The biaxial strain in the (10-10) plane at which the volume per atom of SiC (wurtzite) reaches 10.65 Å³, within 0.02 Å³, is sought here by calculations with PET-OMAD-S in UPET 0.3.1. The settings considered here are restricted to -0.8, 0, +0.8 and +1.6 %.

An initial run is made at 0 % and results in 10.36 Å³.
It is known that stretching a crystal usually gives it more volume. With the current value too low, the calculation was therefore repeated at +0.8 %, which yielded 10.50 Å³.
From a straight line through the two most recent results, the target is expected at about +1.66 %. The run is made at +1.6 %, the nearest available setting, and gives 10.64 Å³.
The target is thus reached within the tolerance, and the search was completed after three runs.